The question is at which biaxial strain in the (0001) plane the in-plane stress of GaIn3Se3S (P3m1) reaches −3.11 GPa, within 0.30 GPa. Calculations with LDA in SIESTA answer it. The set of accessible settings is limited to -3, -1.5, +1.5 and +3 %.

The first setting is +1.5 %. It yields 1.14 GPa. Status: the value is too high. Known relation: more stretching needs more tensile stress. Next setting: −3 %. Result: −3.08 GPa. The condition is fulfilled. No further runs are needed.